At which biaxial strain in the (001) plane does Zn3P2 (P4_2/nmc) have a density of 4.47 g/cm³? We accept a deviation of 0.01 g/cm³. The calculations use PBE in VASP 6.6.1. You can run the calculation at -1.6, -0.8, 0, +0.8 and +1.6 %, but at no other setting.

The first run is at 0 %. It gives 4.54 g/cm³. With +1.6 % we get 4.47 g/cm³. We chose this setting because the last value was too high and stretching a crystal usually lowers its density. That meets the target of 4.47 g/cm³. No more runs are needed.